The question addressed is which of 9 crystals that contain carbon reaches a longitudinal speed of sound of 6.71 km/s, within 0.10 km/s. The longitudinal speed of sound is obtained candidate by candidate from PBEsol calculations in the unnamed code. As a basis for the selection, the table lists the previously known mean atomic mass of each candidate.

| candidate | structure | mean atomic mass (u) |
|---|---|---|
| V3MoC2 | P-3m1 | 45.47 |
| Hf2CO | R-3m | 96.25 |
| HfTi2C3 | P-3m1 | 51.71 |
| TaVC2 | P-6m2 | 63.98 |
| Al4SeC2S | I-4 | 30.37 |
| Zr4CN3 | Pm-3m | 52.37 |
| Lu2C | R-3m | 120.65 |
| HfTi2CN2 | I4mm | 52.37 |
| Ta4NbC5 | P-6m2 | 87.68 |

Earlier results for crystals that contain carbon show that those with a higher mean atomic mass mostly have a lower longitudinal speed of sound. This guides the choice of candidates. Starting with Ta4NbC5, one obtains a longitudinal speed of sound of 6.17 km/s. Since the result is too low, the search moves to a lower mean atomic mass. The candidate TaVC2, whose mean atomic mass is 63.98 u, gives 6.72 km/s. The search among the crystals is therefore complete, with this crystal meeting the target of 6.71 km/s.